### Thickness of a film with (110) faces and the electron affinity of GaAlAs2 (I-42d)

We search for the thickness of a film with (110) faces that brings the electron affinity of GaAlAs2 (I-42d) to 4.46 eV within 0.02 eV, using PBEsol in the unnamed code. The setup permits calculations at 6, 10, 14 and 18 Å and at no other settings.

Starting at 14 Å, the result is 4.42 eV. That is too low, and one run does not show which way to go, so the second run uses 18 Å. It gives 4.31 eV. The change goes the wrong way. The next run, at 10 Å on the other side, gives 4.46 eV. That meets the target of 4.46 eV within the tolerance, and the search stops.